The task: find the biaxial strain in the (0001) plane that gives AlGaO3 (R3m) a shear modulus of 47.8 GPa, within 0.2 GPa. We use PBE+D3(BJ) in Quantum ESPRESSO 7.5. Only the settings -1, -0.5, 0, +0.5 and +1 % are available for a run, and the search stays within them.

We start at 0 % and obtain 46.5 GPa. We need a second point, because the value is too low and one run does not show the way. At +1 % we get 35.0 GPa.

The last step goes the wrong way, so the next run lies on the other side, at -1 %. It gives 48.2 GPa. Since the results at -1 % and 0 % bracket the target, we try -0.5 %, which lies between them, and obtain 47.8 GPa. With this value inside the tolerance, no further run is needed.

The following table collects all the runs from this section in the order of calculation.

| strain (%) | shear modulus (GPa) |
|---|---|
| 0 | 46.5 |
| 1 | 35.0 |
| -1 | 48.2 |
| -0.5 | 47.8 |